We sought the strain along [001] under uniaxial stress at which the transverse strain of ScNbO4 (P2/c) reaches 0.7 %, within 0.1 %, using HSE06 calculations in the unnamed plane-wave code. Runs can be carried out only at -2, -1, +1 and +2 %, with no intermediate settings.

A first calculation at +1 % gives a value of −0.3 %. It is known that a crystal that is stretched in one direction usually shrinks across it. As the value reached so far is too low, the search moves to the side this points to, where −1 % gives 0.3 %. According to a linear estimate from the last two runs, the target is reached at about −2.3 %. At −2 %, the closest available setting, we find 0.6 %. This value is within the tolerance, so the search ends after three runs.

Each of the runs mentioned above appears in the table below, which preserves the order of execution.

```
strain (%)  transverse strain (%)
1                            −0.3
−1                            0.3
−2                            0.6
```